**Finding the pressure that gives ScAl2GaN4 (Cm) a target minimum direct gap**

This search asks at which pressure the minimum direct gap of ScAl2GaN4 (Cm) reaches 3.366 eV, within 0.020 eV. PBEsol calculations in CP2K answer it. A run is possible at 0, 2.5, 5, 7.5 and 10 GPa, and at no setting in between or beyond.

The first run, at 0 GPa, gives 3.123 eV.
The search opens at the extreme setting, and the result falls short of the target. Settings on one side are all that is left, and the next run, at 2.5 GPa, yields 3.212 eV.
From a linear estimate through the last two points, the target lies near 6.8 GPa. We take 7.5 GPa, the nearest setting, and get 3.375 eV.
The result is close enough to the target, and no further run is needed.